**Determination of the biaxial strain in the (001) plane at which Mo4Se3S5 (Pm) attains a specified mean nearest-neighbour distance**

Calculations with PET-MAD-S 1.6+D3(BJ) in UPET 0.3.1 are used to establish the biaxial strain in the (001) plane that gives Mo4Se3S5 (Pm) a mean nearest-neighbour distance of 2.425 Å, to within 0.001 Å. Calculations are available only at the settings -1.6, -0.8, 0, +0.8 and +1.6 %.

The first run, at +0.8 %, gives 2.438 Å. The current value being too high, the next setting is taken on the side indicated by the fact that stretching a crystal usually moves its atoms apart. At 0 %, 2.431 Å is found. On a straight line through the last two results the target lies near −0.69 %. This is approximated by −0.8 %, which gives 2.425 Å. The result agrees with the target, 2.425 Å, to within the tolerance. The search is therefore stopped.